The aim is to determine at which share of Ge replaced by Si the transverse speed of sound of Ge2CSO (Cc) reaches 3.6 km/s, within 0.1 km/s. This is addressed with calculations at the MACE-MPA-0 level in MACE 0.3.16. Calculations are available only at 25, 50, 75 and 100 %.

Starting at 100 %, the calculation gives 4.1 km/s. A value that is too high at the very edge of the range leaves only one direction open. Accordingly, 50 % is tried next, with a result of 3.2 km/s. A straight line through the last two runs reaches the target at about 72 %. The nearest available setting lies at 75 %, where the result is 3.6 km/s. This lies within the tolerance, and no further runs are required.